**Biaxial strain in the (0001) plane as a handle on the density of CdSe (wurtzite)**

Here's the question: at which biaxial strain in the (0001) plane does the density of CdSe (wurtzite) reach 5.535 g/cm³, to within 0.005 g/cm³? We answer it with optB86b-vdW calculations in VASP 6.6.1. The runs available to us cover -1.5, -1, -0.5 and 0 %, and nothing in between.

We start at 0 % and get 5.475 g/cm³.

Here is the reasoning. The value is too low, and stretching a crystal usually lowers its density. Following that, we pick -1 % and get 5.534 g/cm³.

Here the result is inside the tolerance, and the search is done after two runs.